Among 12 crystals of space group R-3m, the crystal with a density of 7.886 g/cm³, within 0.300 g/cm³, was searched for by calculating candidates individually with MACE-MPA-0 in MACE.

For each candidate the mean atomic mass is already available, and the values are listed below.

| candidate | mean atomic mass (u) |
|---|---|
| Nb2BO | 53 |
| Ni3Au3Sn2 | 126 |
| Ti3AlN4 | 28 |
| NaInS2 | 50 |
| Re3O4 | 89 |
| AlCuS2 | 39 |
| TiCrC2 | 31 |
| Co3PtSiS2 | 66 |
| Sn2Pb3Se5 | 125 |
| Zr3TiN4 | 47 |
| Zr3SiO8 | 36 |
| Rh3Sn2S2 | 87 |

Among crystals of space group R-3m, earlier results show that a higher mean atomic mass generally goes with a higher density. This trend guided the choice of candidates.

1. The search started with Zr3SiO8, yielding 5.621 g/cm³.
2. The result lies below the target. The next candidate, Co3PtSiS2, has a higher mean atomic mass (66 u) and gave 8.081 g/cm³.

As the value lies within the tolerance, this is the crystal sought, found after two runs.